This part of the data set looks for a crystal among 11 crystals that contain indium whose bulk modulus is 187.55 GPa, to within 6.00 GPa. Candidates are calculated one after the other with PET-OMat-S in UPET. Earlier calculations give the volume per atom of each candidate, and these values are listed in the following table.

```
candidate,structure,volume per atom (Å³)
InBPN,R3m,14.11
Ga2InB3N6,P3m1,9.39
In2AsP,R-3m,22.47
Sc3In2N5,R-3m,12.12
AlIn5P6,Pm,25.39
Al2In3P4N,R3m,22.00
In4SbAs2P,Pmm2,30.40
Al2GaInSe2S4,Pm,25.44
Sc5In2N7,R-3m,11.95
Al4GaIn3,Pm,21.18
In2CuAgSe4,Ama2,27.25
```

Earlier results for crystals that contain indium show that those with a larger volume per atom mostly have a lower bulk modulus, and this guided the choice of candidates. A first calculation, for Al2In3P4N, returns 74.33 GPa. Being below the target, this calls for a smaller volume per atom. The next candidate is therefore Ga2InB3N6, whose volume per atom of 9.39 Å³ leads to 211.24 GPa. From a straight line through the previous two points, the target should correspond to a volume per atom of about 11.57 Å³. The candidate nearest to this is Sc5In2N7, with 11.95 Å³, which gives 185.60 GPa. This crystal is the one that was looked for, and the search stopped here.